# Setting the mean nearest-neighbour distance of HfTi2WSi4 (Pm) through the choice of strain along [010] under uniaxial stress

Which strain along [010] under uniaxial stress gives HfTi2WSi4 (Pm) a mean nearest-neighbour distance of 2.5036 Å, within 0.0010 Å? Runs with PET-OMAD-S in UPET settle it. No setting other than -1, 0, +1 and +2 % can be run.

Starting point: 0 %, giving 2.4962 Å. So far the result is too low, and stretching a crystal usually moves its atoms apart. The search therefore moves to +2 % and obtains 2.5109 Å. A straight line through the last two results points to roughly +1.0 %. We take +1 %, the nearest setting available, and get 2.5034 Å. That meets the target 2.5036 Å within the tolerance. Search complete after three runs.